We want the biaxial strain in the (001) plane that brings the volume per atom of Ba2SnO4 (I4/mmm) to 16.2 Å³, with a tolerance of 0.1 Å³. To find it, we run calculations with PBE in GPAW at several settings. The available settings are limited to -3.6, -2.4, -1.2 and 0 %.

As a starting point we take 0 %, which gives 17.0 Å³. The value so far is too high. Since stretching a crystal usually gives it more volume, the next setting should be −2.4 %. It gives 16.5 Å³. From the last two results, a straight line suggests about −3.8 %. So we try −3.6 %, the nearest available setting. The result is 16.2 Å³. This meets the target of 16.2 Å³ within the tolerance, which took three runs in all.